**Selection by elastic constant C12 among crystals of three elements**

The task is to find which of 9 crystals of three elements has an elastic constant C12 of 36.1 GPa, within 4.0 GPa. The elastic constant C12 is calculated for one candidate at a time with PET-OMAD-S in UPET 0.3.1. From previous calculations, the following values of the mean nearest-neighbour distance are known for the candidates.

\begin{tabular}{lrr}
\hline
candidate & structure & mean nearest-neighbour distance (Å) \\
\hline
LaRu4As12 & Im-3 & 2.49 \\
Hg2TeS & R3m & 2.61 \\
HfTi2C3 & I4/mmm & 2.13 \\
HfGeN2 & P4/mmm & 2.25 \\
Ta2Nb3As5 & R-3m & 2.57 \\
Zr3Hf4N7 & R-3m & 2.24 \\
MgSiN2 & P3m1 & 1.79 \\
Ti3SiB2 & P6\_3/mmc & 2.28 \\
MgGeAs2 & I-42d & 2.48 \\
\hline
\end{tabular}

Among crystals of three elements, a larger mean nearest-neighbour distance has in earlier results mostly gone with a lower elastic constant C12, and the selection is made accordingly.

Starting with HfTi2C3, the result was 169.6 GPa.

Too high. Following the rule of thumb, Hg2TeS was chosen next for its larger mean nearest-neighbour distance of 2.61 Å, and it gave 34.8 GPa.

This identifies the crystal in question, and no further candidates were examined.